Share of Ti replaced by Sc required for a chosen Poisson's ratio in Ti (hcp)

Using VASP 6.6.1 at the PBEsol level, we searched for the share of Ti replaced by Sc giving Ti (hcp) a Poisson's ratio of 0.257, within 0.003. Calculations can only be run at the following settings: 0, 50, 87.5 and 100 %.

We started at 0 %, which gives 0.332. Starting from an extreme setting gave a value above the target. That leaves only the settings on one side, and 50 % comes next, at 0.290.

A straight line through the last two runs reaches the target at about 89 %. The nearest available setting is 87.5 %, which gives 0.258. This is close enough to 0.257, and the search ends after three runs.